Search over pressure for a chosen lattice parameter b of Ti2AlCu (Cmmm)

I want to know at which pressure the lattice parameter b of Ti2AlCu (Cmmm) reaches 7.67 Å, within 0.01 Å. I answer this with r2SCAN calculations in VASP 6.6.1. The available runs cover 0, 2, 4 and 6 GPa and nothing in between.

I start at 0 GPa and get 7.72 Å.

With the value too high, I used what is known from physics: pressure usually shortens the lattice parameters. That pointed me to 2 GPa, and the run gave 7.69 Å.

By a linear estimate from the last two runs, the target lies near 3.3 GPa. I run the closest available setting, 4 GPa, and get 7.66 Å.

This result meets the target within the tolerance, and three runs were enough.